# Finding a match for a specified effective hole mass among crystals that contain magnesium

The goal was to identify which of 10 crystals that contain magnesium has an effective hole mass of 0.440 mₑ to within 0.007 mₑ. For this purpose, the effective hole mass was calculated with revPBE in GPAW, one candidate after another. The geometries underlying these results were relaxed with PBE in a preceding step.

The following table gives, for each candidate, the minimum direct gap known from earlier calculations.

```
candidate    structure  minimum direct gap (eV)
MgHgS2             R3m                    0.801
BaSrMg4P4        P-3m1                    1.715
MgHfO3            C2/m                    4.072
MgZnCd2S4          I-4                    1.879
BaSrMg4Sb4       P-3m1                    1.480
MgZn3SeS3           Pm                    2.048
BaSrMg4As4       P-3m1                    1.481
Mg2Zn2SeS3        P3m1                    1.843
Mg3Zn2CdTe6       P3m1                    1.175
LiMgP             Pnma                    1.183
```

Earlier results for crystals that contain magnesium link a larger minimum direct gap to a larger effective hole mass in most cases, and this tendency served as a guide in choosing among them.

The initial calculation, for BaSrMg4P4, gives 0.352 mₑ. This is below the target, so we turned to a crystal with a larger minimum direct gap, namely MgZnCd2S4 (1.879 eV), which gives 0.444 mₑ. With agreement within the tolerance, this crystal is the one sought, found after two runs.